Determination of the pressure giving a set lattice parameter c for Hf2TiO6 (P-3m1)

Target: a lattice parameter c of 8.541 Å within 0.010 Å for Hf2TiO6 (P-3m1). Variable: pressure. Calculations: CHGNet 0.3.0, the chgnet package. Only the settings 0, 5, 10, 15 and 20 GPa are available for calculation.

The first run is at 20 GPa and gives 8.322 Å. It is known that pressure usually shortens the lattice parameters. With the value too low, the search moves to 10 GPa, which gives 8.444 Å. Estimate (straight line, last two runs): 2.0 GPa. Available setting closest to it: 0 GPa, with 8.539 Å. This is close enough to the target, and the search ends here after three runs.